## Screening crystals of four elements for a target minimum direct gap

Among 10 crystals of four elements, we look for one with a minimum direct gap within 0.100 eV of 3.683 eV. Calculations with PBEsol in VASP are run for one candidate at a time.

From earlier calculations we know the mean nearest-neighbour distance of each candidate. These values are collected below.

<table>
<tr><th>candidate</th><th>structure</th><th>mean nearest-neighbour distance (Å)</th></tr>
<tr><td>Mg2Hg2OF6</td><td>Pmmn</td><td>2.041</td></tr>
<tr><td>Li4YNbN4</td><td>P2/m</td><td>2.040</td></tr>
<tr><td>ScPb2PO6</td><td>P4/mmm</td><td>2.012</td></tr>
<tr><td>YSc6GaN8</td><td>C2</td><td>2.209</td></tr>
<tr><td>SrSe2C2N2</td><td>C2/c</td><td>1.567</td></tr>
<tr><td>SrLi4Se2Cl2</td><td>P4/mmm</td><td>2.567</td></tr>
<tr><td>Ga4InSb4P</td><td>I-4</td><td>2.532</td></tr>
<tr><td>ZrHfTi2O8</td><td>P422</td><td>1.917</td></tr>
<tr><td>Y2AsPO8</td><td>I-4m2</td><td>1.739</td></tr>
<tr><td>Ga6SbAsP4</td><td>Cm</td><td>2.381</td></tr>
</table>

For crystals of four elements, earlier results show that mean nearest-neighbour distance and minimum direct gap mostly move in opposite directions: a larger mean nearest-neighbour distance usually means a smaller minimum direct gap. The choice follows from this.

For the first candidate, Mg2Hg2OF6, the calculation gives 1.941 eV. Since the value is too low, we choose Y2AsPO8, whose mean nearest-neighbour distance is smaller, at 1.739 Å. Its result is 4.217 eV. A straight line through the last two results puts the target at a mean nearest-neighbour distance of about 1.810 Å. Among the remaining candidates, ZrHfTi2O8 comes nearest, with 1.917 Å, and gives 3.007 eV. Across three runs, no crystal was found that meets the requirement. The reasoning is as follows: the rule and the results gathered so far point to a mean nearest-neighbour distance between 1.739 Å and 1.917 Å, but none of the candidates still untried has a value in that window. The closest result was obtained for Y2AsPO8, namely 4.217 eV.